This page records a search for the share of Ge replaced by Bi at which the lattice parameter a of SiGe (Cm) comes to 9.545 Å, with a tolerance of 0.020 Å. All runs use PBEsol in the unnamed code. Any answer must be taken from the settings that can actually be run, which are 0, 5.56, 8.33 and 16.67 %.

We start at 5.56 %, which gives 9.631 Å.

This is above the target. With only one point, the direction is not yet clear, so we try 8.33 % next, which gives 9.693 Å.

From a straight line through the last two runs, the target should lie near 1.7 %. A run at 0 %, the nearest setting on offer, gives 9.553 Å.

That is close enough to the target of 9.545 Å, and the search stops after three runs.

Summary of runs, earliest first:

| share replaced (%) | a (Å) |
|---|---|
| 5.56 | 9.631 |
| 8.33 | 9.693 |
| 0 | 9.553 |